### Crystals of space group R3m that contain nitrogen: screening for a target minimum direct gap

Among 8 crystals of space group R3m that contain nitrogen, a crystal with a minimum direct gap of 1.1 eV is sought, within a tolerance of 0.1 eV. Each candidate is calculated in turn, with SCAN in GPAW 26.7.0. Structural relaxation was carried out separately, with PBEsol, before the present calculations.

The following table gives the known mean atomic mass of each candidate.

```
candidate  mean atomic mass (u)
AlBN2                      16.5
NaCNO                      16.3
LiCNO                      12.2
ZnSiN2                     30.4
AgCNO                      37.5
MgSiN2                     20.1
KCNO                       20.3
AlBPN                      20.7
```

Earlier results for crystals of space group R3m that contain nitrogen show that those with a higher mean atomic mass mostly have a smaller minimum direct gap. This trend guides the choice of candidates here.

The search began with LiCNO. Its minimum direct gap came out as 5.4 eV. The result exceeds the target. The next candidate is therefore ZnSiN2, whose mean atomic mass is higher at 30.4 u. Its result was 1.1 eV. The result matches the target of 1.1 eV, so this is the crystal that was looked for. The search took two runs.